The volume per atom of AlGa7As5P3 (Cm) as a function of strain along [001] under uniaxial stress: work so far

Using PBE in VASP 6.6.1, we search for the strain along [001] under uniaxial stress that brings the volume per atom of AlGa7As5P3 (Cm) to 22.79 Å³, accepting any result within 0.04 Å³. The calculations can be done at -3, -1.5, 0, +1.5 and +3 % and at no other settings.

At 0 %, the starting point, the result is 22.60 Å³.

Our current value was too low. Physics helps here: stretching a crystal usually gives it more volume. That fixes the side of the next setting, +1.5 %, and the run there gave 22.79 Å³.

This result is inside the tolerance, so the search is complete.